Question: at which biaxial strain in the (0001) plane does the density of Si4SnC5 (P3m1) reach 4.30 g/cm³, within 0.01 g/cm³? Calculations with PBEsol in VASP 6.6.1 answer it. Runs are possible only at -0.8, 0, +0.8 and +1.6 %.

The first run, at 0 %, gives 4.24 g/cm³. With the value too low, the search turns to -0.8 %, because stretching a crystal usually lowers its density. The run gives 4.30 g/cm³. The result is close enough to the target of 4.30 g/cm³. The search stops here.